At which biaxial strain in the (110) plane does the band gap of Ca2SiO4 (I4/mmm) come to 4.122 eV, within a tolerance of 0.006 eV? This is established through calculations with LDA using Quantum ESPRESSO. The atomic positions and cell shapes were taken from earlier relaxations carried out with PBEsol. Calculations can be performed only at the following settings: -1, 0, +1 and +2 %.

The search begins at 0 %, where the result is 4.204 eV.

This value is too high, and a single run does not indicate in which direction to proceed. A second run is therefore made at −1 %, giving 4.234 eV.

The last two runs, joined by a straight line, indicate the target at roughly +2.7 %. The closest setting that can be used is +2 %, where the result is 4.119 eV.

The value falls within the accepted tolerance, which brings the search to an end after three runs.